This section determines the strain along [111] under uniaxial stress at which Rh (fcc) has a volume per atom of 13.869 Å³, within 0.010 Å³, using r2SCAN in VASP. Calculations can only be run at -1.2, 0, +1.2 and +2.4 %.

The search begins at -1.2 %, which gives 13.671 Å³.

So far the value is too low. Since stretching a crystal usually gives it more volume, the next setting lies on the side that corrects this, and +1.2 % gives 13.864 Å³.

The target of 13.869 Å³ is met within the tolerance, and no further runs are needed.